Which of 11 crystals that contain gallium has a longitudinal speed of sound of 5.792 km/s, within 0.090 km/s? We calculate the longitudinal speed of sound for one candidate at a time, with PBE+D3(BJ) in CP2K.

The mean atomic mass of every candidate is already known. The table lists it.

```
candidate     structure  mean atomic mass (u)
AlGaIn2Sb4        I-42m                101.67
GaBSbAs             R3m                 69.30
AlGaInP3           Imm2                 50.74
GaPO4               I-4                 27.45
AlGaSbAs             Pm                 73.35
SrGa3        Cu3Au type                 74.20
GaN         zinc blende                 41.87
GaInSb2             R3m                107.02
Al2GaSb2As         P3m1                 73.69
GaIn2N3           I-4m2                 56.90
AlGaIn2Sb4          I-4                101.67
```

The choice follows a trend from earlier results for crystals that contain gallium: a higher mean atomic mass mostly comes with a lower longitudinal speed of sound.

The search begins with Al2GaSb2As, at a longitudinal speed of sound of 4.633 km/s. The value falls short. We choose AlGaInP3, whose mean atomic mass of 50.74 u is lower. The calculation yields 5.921 km/s. We draw a straight line through the last two points. It predicts the target near a mean atomic mass of 53.04 u. The closest remaining candidate is GaIn2N3 (56.90 u). Its result is 5.835 km/s. That matches the target of 5.792 km/s, and we stop here after three runs.